The question is at which strain along [11-20] under uniaxial stress the uniaxial stress of Si5Sn7 (P3m1) reaches -1.1 GPa, within 0.1 GPa. I answered it with PBEsol calculations in VASP 6.6.1. The settings available to me are -2.4, -1.2, +1.2 and +2.4 %, and nothing in between.

The first run, at -1.2 %, gives -0.7 GPa.

Right now the value is too high. Since more stretching needs more tensile stress, I moved to -2.4 %. The value there is -1.4 GPa.

The search ends without a match. The results for -2.4 % and -1.2 % bracket -1.1 GPa, and there is no setting between these two. Still, neither is close enough. I would report -2.4 %, which gives -1.4 GPa and is the closer of the two. A linear estimate puts the crossing at about -1.9 %.